We want the biaxial strain in the (010) plane at which Si4Sn (Cm) has a mean nearest-neighbour distance of 2.3885 Å, give or take 0.0010 Å, and find it with WC in SIESTA 5.4.2. Only the settings -1, -0.5, 0, +0.5 and +1 % are available for runs.

At 0 %, the first value obtained is 2.4023 Å. The current value is too high. It is known that stretching a crystal usually moves its atoms apart, so -0.5 % is the sensible next step. The run at -0.5 % gives 2.3950 Å. On a straight line through the two most recent points, the target would be met at about -0.95 %. The closest available setting, -1 %, gives 2.3880 Å. That is close enough to the target of 2.3885 Å, and the search stops after three runs.